For Zr3HfN4 (C2/m), the mean nearest-neighbour distance should reach 2.2523 Å, within 0.0004 Å. The strain along [100] under uniaxial stress needed is found with PBEsol in VASP 6.6.1. The choice is limited to -1.5, -0.75, 0, +0.75 and +1.5 %, since runs are possible only there.

At 0 %, the first run gives 2.2476 Å. The value so far is too low. Since stretching a crystal usually moves its atoms apart, the next setting is +1.5 %, which gives 2.2523 Å. The search therefore ends, since the result is within the tolerance.